Finding the biaxial strain in the (110) plane that gives ReO3 (ReO3 type) a chosen density

For ReO3 (ReO3 type), we search for the biaxial strain in the (110) plane that gives a density of 7.011 g/cm³ within 0.006 g/cm³. The calculations use TPSS in VASP. Calculations are possible at 0, +0.5, +1 and +1.5 % and at no intermediate or further settings.

The first run, at 0 %, gives 7.133 g/cm³. The current result is too high. It is known that stretching a crystal usually lowers its density. The search accordingly steps to +0.5 %, where the value becomes 7.091 g/cm³.

Drawing a straight line through the last two results, we expect the target at about +1.45 %. The nearest setting, +1.5 %, yields 7.008 g/cm³. This is close enough to the target of 7.011 g/cm³, which ends the search after three runs.